### Tuning GaSbBr6 (single layer) to a wanted band gap by varying the biaxial strain in its plane

The question is at which biaxial strain in its plane the band gap of GaSbBr6 (single layer) reaches 2.25 eV, within 0.01 eV. I answered it with PBE calculations in GPAW. The settings available are 0, +1.5, +3 and +6 %. No other values can be run.

A first calculation at 0 % comes out at 2.17 eV. The first run already used the setting at the end of the range, and the value came out too low. That leaves only the settings on one side to try, so the next run was +1.5 %. It gave 2.23 eV. The direction was right, but the change was too small. Going further, to +3 %, gives 2.25 eV. The result is within the tolerance around the target, which ends the search after three runs.